### Biaxial strain in the (0001) plane as a means of setting the mean nearest-neighbour distance of La4ZrSi2O12 (R-3)

This entry records the search for the biaxial strain in the (0001) plane at which the mean nearest-neighbour distance of La4ZrSi2O12 (R-3) reaches 1.958 Å, within 0.001 Å. Each run is a SevenNet-l3i5+D3(BJ) calculation performed in SevenNet. Calculations are available only at the following settings: -2.4, -1.6, -0.8 and 0 %.

Starting at −2.4 %, the value obtained is 1.952 Å.

So far the result is too low. It is known that stretching a crystal usually moves its atoms apart. The search therefore moves to −1.6 %, which yields 1.958 Å. This value meets the target of 1.958 Å within the tolerance, which concludes the search.